At which pressure does the band gap of ZrCl4 (P2/c) come to 3.6 eV, within 0.1 eV? I settle this with PBE+D2 calculations in ABINIT 10.8.3. My calculations are restricted to the settings 0, 1.5, 3 and 6 GPa, so I cannot evaluate any value in between.

The first run, at 6 GPa, gives 3.0 eV. 3 GPa is my second choice: the first run sat at one end of the available settings and returned a value that was too low, so the remaining options all lie on one side. The run with 3 GPa gives 3.2 eV. The value moved toward the target without reaching it, so I continue to 0 GPa. It gives 3.5 eV. This is close enough to 3.6 eV, so no further run is needed.